**Finding the pressure that gives ZrTiO4 (P-4m2) its target lattice parameter c**

This memo tracks a search: for ZrTiO4 (P-4m2), what pressure brings the lattice parameter c to 5.02 Å within 0.01 Å? Each run uses PBEsol in Quantum ESPRESSO. The settings available for runs are 0, 3, 6 and 12 GPa, and only those.

We start at 0 GPa and get 5.15 Å. So far the result is too high. We know that pressure usually shortens the lattice parameters, so that points to 6 GPa as the next setting. It gives 5.07 Å.

From the last two runs, a linear estimate lands at about 9.8 GPa. The closest setting we can use is 12 GPa. Result: 5.00 Å. The search ends without a match. 6 GPa and 12 GPa are neighbouring settings whose results bracket 5.02 Å, yet both miss the tolerance. Best available: 12 GPa, with 5.00 Å. Interpolating linearly between them gives about 10.3 GPa.